Among 14 crystals that contain niobium, we seek one with a formation energy of -0.5921 eV/atom within 0.0900 eV/atom. The calculations use PBE as implemented in the unnamed plane-wave code, one candidate at a time.

Earlier calculations give the mean nearest-neighbour distance of each candidate, as listed below.

```
candidate          mean nearest-neighbour distance (Å)
TiNb4CN4 (R3m)                                   2.181
YNbSe2O2 (P-4m2)                                 2.378
Ti2NbAl8 (Cm)                                    2.733
HfNbO4 (C2/m)                                    2.021
Ti2Nb3N5 (R-3m)                                  2.158
TiNb5Ru7W (Amm2)                                 2.646
K2TaNbO6 (P4/mmm)                                2.178
NbGe2 (I4/mmm)                                   2.784
Ta4Nb3C7 (R-3m)                                  2.233
TaNb6N7 (R-3m)                                   2.203
TaNbAg2O6 (P4/m)                                 2.116
NbMn (Cmmm)                                      2.583
TaNb3AsP3 (Cm)                                   2.551
TaNbVSi6 (P2)                                    2.534
```

The choice of candidates follows a trend in earlier results for crystals that contain niobium. There, a larger mean nearest-neighbour distance mostly comes with a higher formation energy. We compute TaNbVSi6 first and obtain -0.4896 eV/atom. Since the value is above the target, we try Ta4Nb3C7, with a smaller mean nearest-neighbour distance of 2.233 Å. This gives -0.6433 eV/atom. This crystal is therefore the one sought, and the search ends.